This search covers 11 crystals that contain zinc. The target is a minimum direct gap of 1.532 eV, within 0.100 eV. We run PBE+U in Quantum ESPRESSO 7.5 for one candidate at a time. The structures used here come from an earlier relaxation with PBE, which is another method. We already know the mean atomic mass of all candidates. The table gives it.

```
candidate          mean atomic mass (u)
MgZnAl4O8 (F-43m)                  23.3
Mg3Zn2O5 (C2/m)                    28.4
MgZnIn4O8 (F-43m)                  48.4
MgZnW2O8 (P2)                      48.8
Zn4TeSeS2 (R3m)                    66.5
Zn3HgS4 (Cm)                       65.6
Zn2TeSe (R3m)                      84.3
MgZnGa4O8 (F-43m)                  35.5
MgSc4ZnO8 (F-43m)                  28.4
MgZn3HgTe5 (R3m)                  105.9
Mg2ZnCdO4 (R3m)                    36.3
```

Which candidate comes next? For crystals that contain zinc, earlier results help. A higher mean atomic mass there mostly means a smaller minimum direct gap. Candidate 1 is Zn4TeSeS2. We get a minimum direct gap of 0.277 eV. The result is too low. Next comes a crystal with a lower mean atomic mass. We take MgZnIn4O8 (48.4 u) and get 1.515 eV. This matches the target of 1.532 eV. The search ends here.